A target formation energy among crystals that contain nickel

This search asks which of 14 crystals that contain nickel has a formation energy of -1.7634 eV/atom, within 0.0500 eV/atom. We calculate the formation energy with PBEsol in VASP, one candidate at a time.

The following table lists the mean nearest-neighbour distance for each candidate, taken from earlier calculations.

| candidate | structure | mean nearest-neighbour distance (Å) |
|---|---|---|
| Ni3Sn2Bi2 | C2/m | 2.6111 |
| Al5Ni | I4/mcm | 2.5188 |
| LiZn2Ni | Heusler | 2.5034 |
| Ni4SiGe3 | Pm | 2.3091 |
| NiCu2Sn | Amm2 | 2.5640 |
| Ti2FeNi3O8 | C2/m | 1.9343 |
| MnFeNiPt | Cmmm | 2.5282 |
| NiRu5 | P-6m2 | 2.5797 |
| NiAgAu4Sn6 | P3m1 | 2.7330 |
| Zn4Ni | Im-3m | 2.3548 |
| CoNi3Cu2Sn6 | P-3m1 | 2.5412 |
| Li2NiCuO4 | Imma | 1.9420 |
| AlCoNi | I4mm | 2.4329 |
| Fe2CoNi | Pmmm | 2.4723 |

Among crystals that contain nickel, a larger mean nearest-neighbour distance mostly goes with a higher formation energy, according to earlier results. The search uses this to pick candidates.

The search begins with NiAgAu4Sn6, which gives -0.1930 eV/atom. Too high, so we choose Li2NiCuO4, whose mean nearest-neighbour distance is smaller at 1.9420 Å. Its result is -1.2572 eV/atom. The result exceeds the target. We pick Ti2FeNi3O8, with a smaller mean nearest-neighbour distance of 1.9343 Å, and obtain -1.7382 eV/atom. This is the crystal the search looks for, so the search stops.